# Finding the biaxial strain in the (111) plane that gives ZnS (zinc blende) the wanted volume per atom

At which biaxial strain in the (111) plane does the volume per atom of ZnS (zinc blende) reach 18.83 Å³, within 0.02 Å³? To answer this, we ran PBEsol+D3 calculations in GPAW 26.7.0. The available runs cover -0.5, 0, +0.5 and +1 %, and nothing in between or beyond.

The search begins at -0.5 %, with a result of 18.57 Å³.

The value so far is too low. Since stretching a crystal usually gives it more volume, the next setting to try is +0.5 %, which gives 18.82 Å³.

This is close enough to the target of 18.83 Å³, and the search ends after two runs.